This entry searches 13 films that contain cadmium for an ionisation energy of 5.996 eV, within 0.020 eV. Each candidate is calculated in turn with PBEsol in VASP 6.6.1. For each candidate, the mean nearest-neighbour distance is known from earlier calculations. The values follow.

```
candidate         crystal structure                     film  mean nearest-neighbour distance (Å)
Mg2Cd3Te5(11-20)                R3m                    4.6 Å                                2.733
Sr3Cd2O5(001)                     –  13 Å, Cd at the surface                                2.409
MgCd3Se3S(11-20)                R3m                    6.4 Å                                2.527
CdPbTeS(11-20)                  R3m                    4.2 Å                                2.613
CdHgS2(11-20)                     –    8 Å, S at the surface                                2.478
Mg3ZnCd2Te6(010)                 Cm                   13.6 Å                                2.709
MgCd2HgSe4(010)                  Cm                    8.6 Å                                2.569
AlInCdO4(11-20)                 R3m                    8.3 Å                                1.969
Cd2SnO4(010)                   Pbam                   10.0 Å                                2.104
MgCd2O3(11-20)                 P3m1                    3.4 Å                                1.968
MgZnCd2S4(11-20)               P3m1                   10.0 Å                                2.392
HfCdAs2O8(100)                I-4m2                    3.4 Å                                1.802
Zn3CdHgS5(11-20)                R3m                    3.9 Å                                2.300
```

Within films that contain cadmium, the ionisation energy is mostly lower where the mean nearest-neighbour distance is larger. Earlier results show this trend. It guides which candidate comes next. Starting with Mg2Cd3Te5(11-20) gives 5.606 eV. Too low. CdHgS2(11-20) is chosen next for its smaller mean nearest-neighbour distance of 2.478 Å. The result is 5.907 eV. A linear estimate from the last two results gives a mean nearest-neighbour distance of about 2.403 Å. The closest remaining candidate is Sr3Cd2O5(001), at 2.409 Å. The result is 5.821 eV. Sr3Cd2O5(001) did not behave as the rule of thumb expects. Its result went further from the target. So the mean nearest-neighbour distance alone does not decide. Since the result lies below the target, a crystal with a smaller mean nearest-neighbour distance is taken next: Zn3CdHgS5(11-20), at 2.300 Å, which gives 5.993 eV. The search ends with this crystal, after four runs. Its result is within the tolerance.